Using GPAW 26.7.0 with HSE06@PBE, a series of runs is made to locate the strain along [001] under uniaxial stress at which the band gap of Si5SnC6 (Cm) matches 2.79 eV to within 0.01 eV. Note on method: the structures were relaxed with PBE ahead of, and independently of, the calculations reported here. Calculations can be run only at the following settings: -0.75, 0, +0.75 and +1.5 %.

The first run, at 0 %, gives 2.84 eV. This is above the target, and a single run does not show which way to move, so a second run is made at -0.75 %. It gives 2.89 eV.

The last two points, joined by a straight line, meet the target at around +0.75 %. Taking the nearest available setting, +0.75 %, the result is 2.79 eV. That lies within tolerance of the target of 2.79 eV, and the search stops after three runs.